Finding the biaxial strain in the (0001) plane at which Ta2CN (P3m1) has a desired Fermi velocity

The aim was to find the biaxial strain in the (0001) plane at which Ta2CN (P3m1) attained a Fermi velocity of 3.84 ×10⁵ m/s within 0.02 ×10⁵ m/s. Calculations were performed with optB86b-vdW in VASP 6.6.1. The crystal structures had been relaxed with r2SCAN before these calculations. Only the settings -3, -2, -1 and 0 % were available for the calculations.

The first run, at 0 %, gave 3.45 ×10⁵ m/s. An extreme setting was used first, and its result was too low. This left settings on one side only. Of these, −1 % was calculated next, with a result of 3.53 ×10⁵ m/s. The last step went in the right direction but not far enough, so the next run was made further on, at −3 %. It gave 3.83 ×10⁵ m/s. With this value within the tolerance, the search ended.